The minimum direct gap of Si (P6_3/mmc) as a function of thickness of a hydrogen-capped film with (11-20) faces

The question is this. At which thickness of a hydrogen-capped film with (11-20) faces does the minimum direct gap of Si (P6_3/mmc) reach 1.9 eV, within 0.1 eV? We answer it with calculations using PBEsol in the unnamed code. The available settings are limited to 3.8, 7.7, 11.5 and 15.3 Å. Other settings cannot be computed.

We start at 15.3 Å. The result is 1.1 eV. The opening run, at one extreme of the settings, fell short of the target. Because of this, only settings on one side are left. We try 7.7 Å next and obtain 1.9 eV. That value is near enough to the target, so we stop after two runs.